Calculations with r2SCAN+D3(BJ) in the unnamed code are used to identify, among 13 crystals of space group R32, a crystal with a formation energy of -2.5780 eV/atom, within 0.0900 eV/atom. Candidates are taken one at a time.

Values of volume per atom from earlier calculations are available for all candidates and are given below.

```
candidate	volume per atom (Å³)
AlInS3	19.44
YTlO3	14.47
AlInO3	10.46
TaAl5	15.69
InB2N3	14.00
TiAl5	15.66
GaInO3	11.06
Al5W	14.88
GaB2N3	10.77
AlB2N3	10.55
ScGa3O6	10.08
YInO3	13.60
Al5Mo	14.90
```

For crystals of space group R32, a larger volume per atom has in earlier results usually been accompanied by a higher formation energy. The next candidate was selected accordingly. Starting with InB2N3, the calculated value is -0.2643 eV/atom. The value exceeds the target. The next candidate therefore has a smaller volume per atom: ScGa3O6, at 10.08 Å³, which gives -2.5213 eV/atom. As the result lies within the tolerance, the search ended with this crystal.